# The shear modulus of B2PN (P-4m2) as a function of biaxial strain in the (001) plane

At which biaxial strain in the (001) plane does the shear modulus of B2PN (P-4m2) reach 219.6 GPa, within 0.6 GPa? We answer this with PBEsol calculations in Quantum ESPRESSO. The calculations can be set up for the following settings and no others: -1.5, -1, -0.5 and 0 %.

A first run at 0 % returns 212.3 GPa.

The first result, taken at an end of the range, was too low. This leaves only one direction open. Running with -1 % gives 218.3 GPa.

The direction was right, the step too short. Going further to -1.5 % gives 221.2 GPa.

The target of 219.6 GPa falls between the results for -1.5 % and -1 %. These are neighbouring settings, and no setting between them is available. Neither result is close enough. The nearest is -1 %, with 218.3 GPa, and a straight line between the two results reaches the target at roughly -1.22 %.